### Finding a crystal with a given substitution energy among silver-doped crystals

Which of 12 silver-doped crystals has a substitution energy of 10.935 eV, within 0.300 eV? I calculate the substitution energy with PET-OMat-S in UPET, one candidate at a time.

Earlier calculations provide the distance to the site's neighbours for all candidates, as follows.

```
candidate	crystal structure	defect	mean distance to neighbours (Å)
SrTiO3	I4/mcm	Ag-doped, cell of 40 atoms	2.10
LaIrSi3	I4mm	Ag-doped, cell of 25 atoms	2.53
ZnAl	WC type	Ag-doped, cell of 36 atoms	2.86
MgCu3Se2S2	P3m1	Ag-doped, cell of 32 atoms	2.48
CaSO4	Cmcm	Ag-doped, cell of 48 atoms	2.61
CuAu	P4/mmm	Ag-doped, cell of 32 atoms	2.83
Mg2GeO4	spinel	Ag-doped, cell of 56 atoms	2.24
Mg2Zn5O7	R3m	Ag-doped, cell of 42 atoms	2.26
SnO2	Pbcn	Ag-doped, cell of 24 atoms	2.13
TiSi	Pnma	Ag-doped, cell of 32 atoms	2.67
MgHfB4	Pmmm	Ag-doped, cell of 24 atoms	2.56
ZnS	R3m	Ag-doped, cell of 32 atoms	2.48
```

In earlier results for silver-doped crystals, the substitution energy mostly went down when the distance to the site's neighbours went up. This guides the search.

For Ag-doped Mg2Zn5O7, the first candidate, the substitution energy comes out as 3.585 eV. Too low, so I move to a smaller distance to the site's neighbours and pick Ag-doped SnO2 (2.13 Å). The result is 6.610 eV. The result is below the target. Next is Ag-doped SrTiO3, with a smaller distance to the site's neighbours of 2.10 Å, which gives 10.952 eV. With this crystal the search is complete after three runs.